The task is to find, among 10 crystals that contain caesium, one whose effective hole mass equals 1.74 mₑ to within 0.07 mₑ. Candidates are calculated one after another with LDA, using PySCF. All structures entered the calculations already relaxed, the relaxation having been done with PBE. Each candidate's band gap is known from earlier work of this kind and is shown in the following table.

| candidate | structure | band gap (eV) |
|---|---|---|
| CsK3Se6 | Cm | 0.6 |
| Cs2TeSe2 | Cmc2_1 | 0.7 |
| Cs2K2Ag2BiSb | Pm | 0.8 |
| CsPbBr2Cl | P4/mmm | 1.7 |
| Cs3KSe6 | Cm | 0.5 |
| CsPbBrCl2 | P4/mmm | 1.7 |
| Cs4Ag2BiSb | Amm2 | 0.8 |
| Cs3La3Si2Cl4 | Cc | 0.6 |
| Cs3La3Si2Br4 | Cc | 0.5 |
| CsKSe3 | Cmc2_1 | 0.6 |

The choice of candidates is guided by a trend seen in earlier results for crystals that contain caesium, in which a larger band gap is mostly accompanied by a smaller effective hole mass.

Calculated first, Cs2K2Ag2BiSb has an effective hole mass of 1.27 mₑ.

The result falls short of the target, and the search turns to a smaller band gap. The choice is Cs3KSe6, at 0.5 eV, which yields 1.92 mₑ.

Since the value is too high, the next candidate should have a larger band gap. CsK3Se6, with 0.6 eV, gives 1.70 mₑ.

With this value close to 1.74 mₑ, the search has found its crystal after three runs.